A target distance to the site's neighbours of 2.257 Å for Al4CO4 (Cmc2_1), within 0.004 Å, is approached by varying the share of Al replaced by Pb, with each run computed using HSE06 in the unnamed plane-wave code. The search was confined to the discrete settings 0, 3.12, 6.25 and 12.5 %.

A value of 2.248 Å results from the initial calculation at 3.12 %. The result is too low. Since a single run does not indicate which direction to take, a further calculation at 0 % is made, yielding 1.836 Å.

The last step went in the wrong direction, so 12.5 %, on the other side, is tried next, giving 2.297 Å. With the target enclosed by the results at 3.12 % and 12.5 %, the next calculation is made at 6.25 %, between the two, and gives 2.259 Å. This result is within the tolerance, so the search was concluded.